At which share of Se replaced by S does the lattice parameter a of MoTeSe (single layer) come to 3.381 Å, within 0.004 Å? Runs with rSCAN in GPAW were made to find out. Runs were possible only at the following settings: 0, 33.3, 66.7 and 100 %.

A first run at 100 % gave 3.360 Å.

With the first run already at the end of the available settings and its result too low, only one side was left to search. The run at 66.7 % followed and gave 3.382 Å. The value lay within the tolerance, which ended the search.